Determination of the biaxial strain in the (0001) plane at which CdH2O2 (P-3m1) attains a given Poisson's ratio

At what biaxial strain in the (0001) plane does the Poisson's ratio of CdH2O2 (P-3m1) come to 0.305? A result within 0.001 is accepted, and each run is made with PBE+D3(BJ) in Quantum ESPRESSO 7.5. Only a limited set of settings is available for the calculations, namely -2.4, -1.6, -0.8 and 0 %.

The search is begun at 0 %, where 0.291 is found.

A result that is too low was obtained at the extreme setting used first. Hence only the settings on the remaining side need be considered. With −1.6 %, the value 0.305 is found.

This is within the tolerance, and the search is ended.